Which of 10 point defects in crystals that contain gallium has a substitution energy of 1.389 eV, within 0.200 eV? We calculate the substitution energy with PBE in the unnamed code, one candidate at a time.

The table below gives the change in volume per atom for each candidate, taken from earlier calculations.

```
candidate   crystal structure                      defect  change in volume (%)
MgGa2O4                  Imma  Sn-doped, cell of 56 atoms                   2.0
AlGaIn5N7                 R3m  As-doped, cell of 42 atoms                   3.2
Al5GaN6                    Cm   C-doped, cell of 36 atoms                   0.9
GaInSbAs                  R3m  Ge-doped, cell of 28 atoms                  -1.9
AlGa5N6                  P3m1  Pb-doped, cell of 48 atoms                   2.6
AlGa3As2P2                 Cm  Zn-doped, cell of 32 atoms                  -0.2
Al2GaInO6                  Cm  Cd-doped, cell of 30 atoms                   4.9
GaIn2SbAs2               P3m1  Hg-doped, cell of 36 atoms                   0.6
AlGaPN                    R3m  Ge-doped, cell of 28 atoms                   2.1
Al3Ga2                   C2/m  Zn-doped, cell of 40 atoms                  -0.4
```

For point defects in crystals that contain gallium, earlier results suggest that the substitution energy is mostly higher where the change in volume per atom is larger. We use this as a guide. The first candidate is Ge-doped AlGaPN, and its substitution energy comes out as 1.085 eV. The result lies below the target, so we pick As-doped AlGaIn5N7, whose change in volume per atom of 3.2 % is larger. Its result is 1.323 eV. This crystal meets the target within the tolerance, and no further candidates need to be checked.